The biaxial strain in the (0001) plane that gives Si3SnC4 (P3m1) a chosen band gap

For Si3SnC4 (P3m1), the aim is to locate the biaxial strain in the (0001) plane at which the band gap equals 1.77 eV within 0.03 eV. The runs below were done with GFN1-xTB in tblite. For this question the available runs cover -3, -1.5, 0, +1.5 and +3 % only.

A first calculation at +1.5 % returns 1.96 eV. This is too high, and since a single run does not show which way to go, a second one is made at +3 %, giving 2.07 eV.

A linear estimate from the last two results puts the target near −1.1 %, so the next run is at −1.5 %, the closest setting available, and gives 1.67 eV. By a linear estimate from the last two runs, the target should lie near −0.4 %. Using the closest available setting, 0 %, gives 1.83 eV. No available setting reaches the target of 1.77 eV within the tolerance. It falls between the results of the neighbours −1.5 % and 0 %, of which 0 %, with 1.83 eV, is the closer. Joining the two results with a straight line puts the target at approximately −0.6 %.